### Selection of a candidate from crystals that contain scandium on the basis of effective electron mass

The aim of this search is to identify, among 14 crystals that contain scandium, one whose effective electron mass equals 0.65 mₑ to within 0.04 mₑ. Each candidate was calculated individually with VASP 6.6.1 at the LAK level.

The band gap of each candidate, as known from earlier calculations, is listed in the table below.

```
candidate,structure,band gap (eV)
LaScAl2O6,R32,4.262
YSc2In2N5,R3m,1.791
ScInO3,R3c,3.543
Sc2ZnSnN4,Pm,1.397
ScInN2,P3m1,1.956
SrSc2TiO6,R32,2.330
ScBN2,P3m1,2.642
YScIn2N4,Cm,1.785
ScGaO3,R3m,2.685
ScZnInO4,R3m,2.380
YScGaN3,P3m1,1.408
Sc2Sn2O7,C2/m,3.562
YScH6O6,P-6,4.417
ScAsO4,Cmmm,1.612
```

Among crystals that contain scandium, a larger band gap has in earlier results mostly gone with a larger effective electron mass. The selection of candidates was guided accordingly.

Starting with ScBN2, the calculated effective electron mass is 0.27 mₑ. The value lies below the target. The next candidate, Sc2Sn2O7, has a larger band gap of 3.562 eV and yields 0.47 mₑ. The last two results, connected by a straight line, point to a band gap of around 4.390 eV. Of those remaining, YScH6O6 lies nearest at 4.417 eV and yields 0.64 mₑ. This is the crystal sought, identified after three runs.